## Finding the biaxial strain in the (001) plane that gives Al2PbS4 (Cccm) a chosen strain normal to the plane

In this example we want to find the biaxial strain in the (001) plane at which the strain normal to the plane of Al2PbS4 (Cccm) comes to −1.460 %, within 0.100 %. We answer this with calculations using PET-OMat-S in UPET 0.3.1. Only -2, -1, +1 and +2 % are available as settings for the runs, and any answer must be chosen from among them.

Our first calculation, at −1 %, yields 0.716 %. With a value that is too high, we can use what physics tells us to pick the next setting. In this case a crystal that is stretched in a plane usually gets thinner across it, which points toward +1 %, and that setting gives −0.734 %. The last two runs define a straight line that crosses the target at around +2.0 %. At +2 %, the closest setting to that, the result is −1.441 %. That result is close enough to the target, −1.460 %, and the search ends after three runs.